**Which biaxial strain in the (001) plane gives HgCdSe2 (P-4m2) the wanted mean nearest-neighbour distance**

The target was a mean nearest-neighbour distance of 2.6614 Å for HgCdSe2 (P-4m2), within 0.0004 Å, reached by varying the biaxial strain in the (001) plane. The calculations used WC in SIESTA 5.4.2. Runs were possible only at -1, -0.5, 0, +0.5 and +1 %.

The first run, at 0 %, gave 2.6633 Å. It is known that stretching a crystal usually moves its atoms apart. Because the current value was too high, -0.5 % was chosen next. It gave 2.6614 Å. This was close enough to 2.6614 Å to end the search. In total it took two runs.